## Tuning the density of FeNi (P4/mmm) by strain along [100] under uniaxial stress

For FeNi (P4/mmm), we search for the strain along [100] under uniaxial stress that gives a density of 8.557 g/cm³ within 0.010 g/cm³. The runs use TPSS in VASP 6.6.1. Calculations are available only at -3, -1.5, 0, +1.5 and +3 %.

The search begins at -3 %, with a result of 8.831 g/cm³. So far the value is too high. The next setting is 0 %, chosen because stretching a crystal usually lowers its density. It gives 8.679 g/cm³. Drawing a straight line through the last two results points to about +2.4 %. At the nearest setting, +3 %, the result is 8.551 g/cm³. The target is reached within the tolerance. In total, three runs were made.